Search over pressure for a given lattice parameter a in Li2AsCl (P-6m2)

r2SCAN calculations in the unnamed code are used to find at which pressure the lattice parameter a of Li2AsCl (P-6m2) equals 3.6409 Å, within 0.0100 Å. Calculations can be carried out only at the following settings: 0, 2, 4, 6 and 8 GPa.

Starting at 0 GPa, the result is 3.8411 Å. So far the result is too high, and pressure usually shortens the lattice parameters. This points to 4 GPa as the next setting, which yields 3.6999 Å. Next, a linear estimate through the last two runs gives about 5.7 GPa, so the run is made at 6 GPa, the nearest available. It gives 3.6477 Å. The search is complete, since this value is within the tolerance.